The aim of this part is to find the thickness of a film with (111) faces at which the density of states near the Fermi level of Ni (fcc) reaches 1.862 states/eV per atom, to within 0.007 states/eV per atom, using WC calculations in GPAW. Only the settings 4.1, 6.1, 8.1 and 10.2 Å were available for the runs.

A first run was made at 10.2 Å and gave 1.716 states/eV per atom.

A value below the target was obtained in the first run, which used a setting at one end of the range. The search is therefore continued on the one remaining side, with 8.1 Å. The result is 1.735 states/eV per atom.

Because the last step was in the right direction but too small, 6.1 Å was tried next, further along, and it gives 1.839 states/eV per atom.

The previous step went the right way without getting far enough, and so the next run at 4.1 Å, further on, gives 1.861 states/eV per atom.

As this falls within the allowed deviation from 1.862 states/eV per atom, the search stopped here, having taken four runs in total.